The target was a lattice parameter c of 3.3867 Å, within 0.0020 Å, for Zr2ZnInNi (Cmmm), to be reached by choosing the pressure. The calculations were done with PET-OMAD-S in UPET 0.3.1. Only 0, 2.5, 5 and 10 GPa were available as settings for the runs.

The starting point was 0 GPa, where the value came out as 3.4328 Å. The value so far was too high. Since pressure usually shortens the lattice parameters, the next run used 5 GPa, which gave 3.3879 Å. The result matched the target of 3.3867 Å within the tolerance, and no further runs were made.